Searching crystals of space group P4/mmm for a chosen density

Which of 10 crystals of space group P4/mmm gives a density of 7.109 g/cm³? We accept results within 0.200 g/cm³. Calculations use r2SCAN in VASP 6.6.1, one candidate at a time. We list the mean atomic mass of each candidate, which is already known.

| candidate | mean atomic mass (u) |
|---|---|
| NiIrSi4 | 60.54 |
| K2TaNbO6 | 44.80 |
| AlRu3W2 | 116.31 |
| Li6BiAs | 40.69 |
| Sc2TiAlO6 | 26.08 |
| Sr2AlBiO6 | 50.72 |
| TaNbP2 | 83.95 |
| CsCd4AsN2 | 85.69 |
| CaTiAl2O6 | 23.79 |
| Cs2AuBiI6 | 143.32 |

For crystals of space group P4/mmm, earlier results link mean atomic mass and density. A higher mean atomic mass usually means a higher density. The choice follows that link. For Li6BiAs, the first candidate, we get 4.071 g/cm³. Since the value is too low, we look for a higher mean atomic mass. TaNbP2 has 83.95 u. It gives 8.640 g/cm³. Drawing a straight line through the last two results gives a mean atomic mass of about 69.45 u. We pick NiIrSi4, whose mean atomic mass of 60.54 u is closest. It gives 7.119 g/cm³. This is the crystal the search was after. It took three runs to find it.